The aim is to find, among 12 crystals of three elements, a crystal whose formation energy is -0.6415 eV/atom within 0.1000 eV/atom. Each candidate is calculated in turn with SevenNet-l3i5 in SevenNet. The table gives the known mean atomic mass for every candidate.

| candidate | structure | mean atomic mass (u) |
|---|---|---|
| NaLi4F5 | I4/mmm | 15 |
| GaCu6Sn | Pmm2 | 71 |
| LiNbO3 | Pnma | 30 |
| ZrCo3B2 | P6/mmm | 48 |
| HfTaN2 | P-6m2 | 97 |
| InAuSe2 | R-3m | 117 |
| Ti2AlRu | P4/mmm | 56 |
| TlMo3Te3 | P6_3/m | 125 |
| GdY2Fe9 | R3m | 70 |
| Cd3BN3 | P4/mmm | 56 |
| CuAgF2 | P4/mmm | 52 |
| ZrTi3O8 | C222 | 30 |

We rely on a trend found in earlier results for crystals of three elements. A higher mean atomic mass there mostly comes with a higher formation energy. This trend informs which candidate to try. For GaCu6Sn, the first candidate, the formation energy is -0.0470 eV/atom. This result is too high, so the next candidate should have a lower mean atomic mass. It is CuAgF2, with a mean atomic mass of 52 u, and gives -0.8778 eV/atom. The result is below the target. A higher mean atomic mass is chosen next: Ti2AlRu, with 56 u, which gives -0.5800 eV/atom. This value is within the tolerance. The search ends with this crystal, after three runs.